### Adjusting thickness of a film with (110) faces to reach a target mean nearest-neighbour distance in Co (fcc)

This section reports on a search for the thickness of a film with (110) faces at which Co (fcc) attains a mean nearest-neighbour distance of 2.4252 Å, with a tolerance of 0.0020 Å. All runs use PET-OMat-S in UPET. It should be noted that results can be obtained only at 5, 7.5, 10 and 12.4 Å.

The initial run was made at 7.5 Å and produced 2.3912 Å. This value is too low, and a single run does not show in which direction to proceed. A second run was therefore made at 5 Å, giving 2.3882 Å. The last step went in the wrong direction, so the next run was made on the other side, at 10 Å. It gave 2.4102 Å. The direction of the last step was correct, but its size was not sufficient. Proceeding further to 12.4 Å gave 2.4243 Å. The search is therefore complete, having required four runs in total.

For reference, all runs reported so far are summarised in the table below, in order of execution.

\begin{tabular}{lr}
\hline
thickness (Å) & mean nearest-neighbour distance (Å) \\
\hline
7.5 & 2.3912 \\
5 & 2.3882 \\
10 & 2.4102 \\
12.4 & 2.4243 \\
\hline
\end{tabular}